**Determination of the biaxial strain in the (001) plane giving a set strain normal to the plane for SnO2 (rutile)**

Task: find the biaxial strain in the (001) plane at which SnO2 (rutile) has a strain normal to the plane of -0.51 % (tolerance 0.10 %). Method: r2SCAN, in the unnamed code. Only the settings -1.6, -0.8, +0.8 and +1.6 % are available for calculation.

At -0.8 %, the first run gives 0.58 %. The value so far is too high. Since a crystal that is stretched in a plane usually gets thinner across it, the next setting is +0.8 %, on the side this indicates. It gives -0.54 %.

That meets the target of -0.51 % within the tolerance, so no further run is needed. Interpolation between the runs places exactly -0.51 % at about +0.757 %.